# Tuning the surface energy of MgS (wurtzite) by thickness of a film with (10-10) faces

At what thickness of a film with (10-10) faces is the surface energy of MgS (wurtzite) equal to 0.513 J/m², within 0.008 J/m²? We answer with LAK runs in VASP 6.6.1. The search is restricted to 3.5, 7, 10.5 and 13.9 Å, since no other settings can be run.

Start at 13.9 Å: the result is 0.676 J/m². Result of the first run: too high, at the end of the range. Hence the search continues on the one remaining side, with 7 Å, which gives 0.652 J/m². The last step pointed the right way but stopped short. At 3.5 Å, further on, the result is 0.508 J/m². This lies within the tolerance, so the search ends after three runs.